In-plane stress of BN (wurtzite) as a function of biaxial strain in the (0001) plane

Calculations with PBE+D4 in VASP 6.6.1 are carried out at several settings of biaxial strain in the (0001) plane in order to determine where the in-plane stress of BN (wurtzite) reaches -14.675 GPa, within 3.000 GPa. The set of admissible settings is restricted to -2.4, -1.2, +1.2 and +2.4 %.

Starting at -2.4 %, the value obtained is -29.261 GPa. The present value is too low. As more stretching needs more tensile stress, the appropriate next setting is +1.2 %. The calculation at this setting gives 12.301 GPa. A linear estimate based on the last two results places the target near -1.1 %. The run is made at the closest available setting, -1.2 %, and yields -13.785 GPa. This result is within the tolerance, and the search ends after three runs.

A complete record of the runs described above, in the order of execution, is given below.

```
strain (%)  in-plane stress (GPa)
-2.4                      -29.261
1.2                        12.301
-1.2                      -13.785
```